Question: at what biaxial strain in the (10-10) plane is the volume per atom of CdZnS2 (R3m) equal to 21.753 Å³, within 0.020 Å³? Method: Stillinger-Weber calculations with LAMMPS. The choice is limited to -1.5, -1, -0.5 and 0 %, the only settings at which runs can be made.

At −1 %, the first result is 21.878 Å³. The current value is too high. Since stretching a crystal usually gives it more volume, we choose −1.5 %, and the result is 21.741 Å³. This meets the target within the tolerance, and the search ends. Between the runs, exactly 21.753 Å³ would lie at about −1.456 %, by interpolation.